For In2SiGeO7 (Cm), the aim was to find the biaxial strain in the (001) plane at which the density reaches 5.15 g/cm³, to within 0.01 g/cm³. The calculations were made with MACE-MPA-0 in MACE 0.3.16. Only the settings 0, +0.8, +1.6 and +2.4 % can be run, and no values in between.

The first run, at +0.8 %, gave 5.12 g/cm³. With the result too low, I relied on the fact that stretching a crystal usually lowers its density. That points towards 0 %, which gave 5.16 g/cm³. As this is within the tolerance, no further runs were needed. The search took two runs in total. An interpolation between the runs puts the setting for exactly 5.15 g/cm³ at about +0.200 %.